Target: a mean nearest-neighbour distance of 1.6179 Å for SiO2 (P6_222), within 0.0008 Å. Setting: biaxial strain in the (0001) plane. Method: MACE-MPA-0+D3(BJ) in MACE. Calculations are available only at -3, -1.5, 0, +1.5 and +3 %.

The first run, at +1.5 %, gives 1.6218 Å. The current result is too high. It is known that stretching a crystal usually moves its atoms apart. The search therefore moves to 0 %, which gives 1.6177 Å.

The result lies within the tolerance. The search ends after two runs. An interpolation between the runs places exactly 1.6179 Å at about +0.07 %.